Finding a target effective hole mass among single layers

Target: an effective hole mass of 2.89 mₑ ± 0.10 mₑ, among 14 single layers. Each effective hole mass is calculated individually with LDA in CP2K. The geometries used here were relaxed with PBE+D3(BJ) in a separate step.

Earlier calculations give the following values of band gap for the candidates.

```
candidate     band gap (eV)
ZrSn2S6               0.759
In6TeSe4S             1.393
CuTe2Cl               0.772
InBi2SbTe4S2          0.697
YCl3                  4.759
Sb2Se3                0.744
CrSiTe3               0.458
ZnGa2S4               0.938
MoSe2                 1.582
InBi2SbTe6            0.467
Zr2Se3S3              0.346
GaIn5Se5S             1.489
GaSe                  1.869
Sb2Te3                0.756
```

The choice of candidate follows a trend seen in earlier results for single layers: a larger band gap mostly comes with a larger effective hole mass.

1. Starting with Sb2Te3, we obtain an effective hole mass of 0.47 mₑ.
2. Too low. The next candidate, GaSe, has a larger band gap of 1.869 eV and gives 2.96 mₑ.

With this result, the sought crystal is found and the search is complete.